We search 11 crystals of space group R3m that contain phosphorus for one with an elastic constant C33 of 93 GPa (to within 3 GPa), calculating candidates one by one with PET-OMAD-S in UPET 0.3.1.

Earlier calculations give the formation energy of each candidate, listed below.

\begin{tabular}{lr}
\hline
candidate & formation energy (eV/atom) \\
\hline
Ga4InAs2P3 & -0.3121 \\
CdRuSbP & 0.0606 \\
CdSnBiP & 0.0272 \\
AlGa3P4 & -0.4430 \\
CdRuBiP & 0.0183 \\
In2AsP & -0.1944 \\
Ga2In3Sb4P & -0.0956 \\
AlSbPN & -0.2362 \\
Al4GaP5 & -0.5350 \\
In8As4PN3 & 0.0568 \\
CdRuAsP & 0.0550 \\
\hline
\end{tabular}

Among crystals of space group R3m that contain phosphorus, a higher formation energy has mostly gone with a lower elastic constant C33 in earlier results. We use this to pick candidates. Our first calculation, for In2AsP, yields 110 GPa. The result is above the target. Next is Ga2In3Sb4P, with a higher formation energy of −0.0956 eV/atom, giving 93 GPa. With this result the crystal meets the target of 93 GPa, and we stop after two runs.